# Finding the pressure that gives WS2 (R3m) a chosen lattice parameter a

Our target is a lattice parameter a of 3.136 Å for WS2 (R3m), with a tolerance of 0.002 Å. The setting we vary is the pressure, and each run uses PBE+D3(BJ) in VASP 6.6.1. Calculations are available only at the following settings: 0, 1.5, 3 and 4.5 GPa.

We start at 0 GPa and obtain 3.157 Å.
The current value is too high. Since pressure usually shortens the lattice parameters, the next setting has to lie on the side that corrects this, which is 3 GPa. It gives 3.135 Å.
Since this is close enough to 3.136 Å, within the tolerance, no further runs are needed. The search took two runs in total.
Exactly 3.136 Å would correspond to about 2.86 GPa, interpolated between the runs.